# Searching crystals of three elements for a wanted refractive index

The question: which of 11 crystals of three elements has a refractive index of 2.366, within 0.030? The refractive index is calculated with r2SCAN in the unnamed code, one candidate at a time. Earlier calculations give the band gap of each candidate. The table lists these values.

| candidate | structure | band gap (eV) |
|---|---|---|
| GaInO3 | P6_3/mmc | 2.221 |
| Sc3GaO6 | R-3 | 4.845 |
| Zn2SeS | Pmn2_1 | 2.150 |
| Ca4As2O | I4/mmm | 1.584 |
| Ba3As2O8 | R-3m | 5.166 |
| BaCu2O2 | I4_1/amd | 1.576 |
| Hf3SnO8 | P-43m | 4.705 |
| Zn3CdS4 | P-43m | 2.296 |
| K2HF | P4/mmm | 4.504 |
| Th2SN2 | I4/mmm | 2.347 |
| ZrSiO4 | P2_1/c | 3.106 |

Among crystals of three elements, a larger band gap mostly goes with a lower refractive index. Earlier results show this. It guides which candidate to try next.

The first candidate is Sc3GaO6. Its refractive index comes out as 2.042. We are below the target. We pick a crystal with a smaller band gap. That is K2HF, with 4.504 eV, and it gives 1.498. The rule of thumb does not hold for K2HF. Its result moved away from the target. Clearly, the band gap is not the only factor. We are below the target. We pick a crystal with a smaller band gap. That is BaCu2O2, with 1.576 eV, and it gives 2.354. This is the crystal we wanted. No further candidates are needed.